We look for the share of In replaced by Ga at which LaInPt (P-62m) has a lattice parameter a of 7.58 Å, within 0.01 Å, and run PET-MAD-S 1.6 calculations in UPET to find it. The workflow accepts only 0, 33.3, 66.7 and 100 % as settings, so the answer has to come from this list.

The first run, at 0 %, gives 7.71 Å. Our first run sits at an extreme setting, and its value comes out too high. Only settings on one side remain, so we try 33.3 % next, which gives 7.66 Å. A straight line through the last two points meets the target at roughly 87 %. At 100 %, the nearest setting, we get 7.45 Å. From the last two runs, a linear estimate gives about 59 %. The nearest setting we can use is 66.7 %, and it gives 7.58 Å. That is within the tolerance, so no further runs are needed.